Calculations with PBE, performed in VASP, are used to determine the biaxial strain in the (100) plane at which the effective hole mass of Cu3BiS3 (P2_12_12_1) equals 0.705 mₑ to within 0.004 mₑ. Within this study, a crystal can be evaluated at -3.6, -2.4, -1.2 and 0 % only.

Starting at 0 %, one obtains 0.742 mₑ.

The first run used the extreme setting, and the value it gave is too high. Only settings on one side of the range remain, so −1.2 % is tried next. It gives 0.704 mₑ.

With this result inside the tolerance, the search is complete after two runs.